PBEsol calculations in the unnamed code are used to find, among 9 crystals of space group I4_1md, one with an elastic constant C44 of 165 GPa. A result within 4 GPa counts as a match. Candidates are calculated one by one. The table lists the volume per atom of each candidate, taken from earlier calculations.

| candidate | volume per atom (Å³) |
|---|---|
| VSiO4 | 8.73 |
| AlIrO4 | 9.72 |
| NbN | 10.66 |
| HfNbCN | 11.29 |
| In2TeS2 | 31.10 |
| ZrNbCN | 11.48 |
| InIrO4 | 11.67 |
| LaAlGe | 22.82 |
| TiNbCN | 10.22 |

For crystals of space group I4_1md, the elastic constant C44 mostly falls as the volume per atom rises. Earlier results show this. The choice of the next candidate follows it. First candidate: InIrO4, with an elastic constant C44 of 77 GPa. The result is below the target. The next candidate should have a smaller volume per atom. AlIrO4, at 9.72 Å³, gives 135 GPa. The value falls short. Moving to a smaller volume per atom, the next candidate is VSiO4 (8.73 Å³). It gives 162 GPa. This crystal is the match. The search took three runs.